At which biaxial strain in its plane does the maximum atomic spin moment of CoSb2Te4 (single layer) reach 0.93 μB, within 0.01 μB? I answered this with PBE calculations in GPAW 26.7.0. I have -1.5, -0.75, 0, +0.75 and +1.5 % to choose from when setting up runs, and nothing in between.

The first run, at +1.5 %, gives 1.09 μB.
Since the starting setting was already an extreme one and the result was too high, I could only move in one direction. The next run, with +0.75 %, gives 1.02 μB.
By a straight line through the two latest results the target lies at about -0.21 %. At 0 %, the closest available, I get 0.98 μB.
Drawing a straight line through the last two results puts the target near -0.94 %. So next is -0.75 %, giving 0.95 μB.
From a linear estimate over the last two runs, the target should be near -1.25 %. The nearest setting I can use is -1.5 %: 0.92 μB.
This run meets the target. The answer is -1.5 %, giving 0.92 μB.